The biaxial strain in the (100) plane at which LaCeCd3Pb3 (P-4m2) attains a prescribed strain normal to the plane

We search for the biaxial strain in the (100) plane that gives LaCeCd3Pb3 (P-4m2) a strain normal to the plane of 1.7 % within 0.3 %. The strain normal to the plane is calculated with SevenNet-0 in SevenNet. Only the settings -2.4, -1.2, +1.2 and +2.4 % are available for calculation.

Starting at −2.4 %, the result is 3.3 %. The last result was too high. The relevant physical fact is that a crystal that is stretched in a plane usually gets thinner across it. Accordingly, +1.2 % was chosen next. This run gave −1.6 %. From a straight line through the last two results, the target lies at about −1.2 %. The next run is at −1.2 % and gives 1.7 %. This result matches the target of 1.7 % within the tolerance. The search ends here, after three runs.